The task is to determine the biaxial strain in its plane that brings the mean nearest-neighbour distance of ZrTe5 (single layer) to 2.8922 Å ± 0.0005 Å, by calculations with r2SCAN in VASP. Only the settings 0, +0.8, +1.6 and +2.4 % can be computed.

Run one is made at 0 % and gives 2.8885 Å. The value so far is too low. Since stretching a crystal usually moves its atoms apart, the next setting is +0.8 %. It gives 2.8920 Å. With 2.8920 Å at +0.8 %, the requirement is satisfied. In total, two runs were made.